The question is at which pressure the change in volume per atom of GaCu2Ir (Heusler) reaches -3.559 %, within 0.400 %. We answer it with PET-OMAD-S calculations in UPET. Only 5, 10, 15 and 20 GPa are possible settings for a run here.

The first calculation is at 20 GPa, and it gives -8.126 %. The first run used a setting at the end of the range. Its result was too low. Only settings on one side remain. The next run uses 10 GPa. It gives -4.580 %. A straight line through the last two runs reaches the target at about 7.1 GPa. The nearest available setting is 5 GPa, and it gives -2.456 %. The two neighbouring settings 5 GPa and 10 GPa give results on either side of -3.559 %, and both are outside the tolerance. 10 GPa is the nearer of the two, with -4.580 %. If we connect the two results with a straight line, it meets -3.559 % at about 7.6 GPa.